Here the question is at which pressure the mean nearest-neighbour distance of Zn2HgSe3 (Immm) comes to 2.5838 Å (within 0.0030 Å). Calculations with PBEsol in GPAW provide the answer. Runs are available at 0, 2.5, 5 and 7.5 GPa and at no other settings.

Beginning at 0 GPa, we find 2.6246 Å. The value so far is too high. Since pressure usually brings the atoms closer together, the next run moved to 2.5 GPa, which gave 2.6034 Å. The linear estimate based on the last two runs is about 4.8 GPa. Running at 5 GPa, the nearest setting on offer, gives 2.5837 Å. This meets the target of 2.5838 Å within the tolerance, which concludes the search.